### Finding the biaxial strain in the (0001) plane that gives MgHgS2 (R3m) a chosen density

For MgHgS2 (R3m), the task is to find the biaxial strain in the (0001) plane at which the density equals 5.12 g/cm³ to within 0.02 g/cm³. The runs below are LDA calculations done in GPAW 26.7.0. The runs can only be made at the following settings: -3, -1.5, 0, +1.5 and +3 %.

A first calculation at 0 % yields 5.17 g/cm³. To correct a value that is too high, we use the fact that stretching a crystal usually lowers its density. This leads to +3 %, and the run gives 5.01 g/cm³.

From the last two runs, a linear estimate gives about +0.9 %. The run at +1.5 %, the nearest setting available, yields 5.09 g/cm³. Since 0 % and +1.5 % are neighbours and their results bracket 5.12 g/cm³ without either being close enough, no setting satisfies the tolerance. We report +1.5 % as the closest, with 5.09 g/cm³, and note that linear interpolation gives about +0.9 % for the target.